The volume per atom of SiGe3 (P-6m2) as a function of strain along [0001] under uniaxial stress

At what strain along [0001] under uniaxial stress would the volume per atom of SiGe3 (P-6m2) reach 21.5 Å³, within 0.1 Å³? Calculations with r2SCAN in VASP were used to find out. Only a fixed set of settings was available for the simulations: -3, -1.5, 0, +1.5 and +3 %.

The first run, at 0 %, gave 22.0 Å³. With the current value too high, the search drew on a basic fact: stretching a crystal usually gives it more volume. Following it, the next run was made at -1.5 % and gave 21.8 Å³. A linear estimate from the last two runs put the target near -3.8 %, so the run was made at -3 %, the closest setting available. It gave 21.5 Å³. That was close enough to 21.5 Å³, and the search ended after three runs.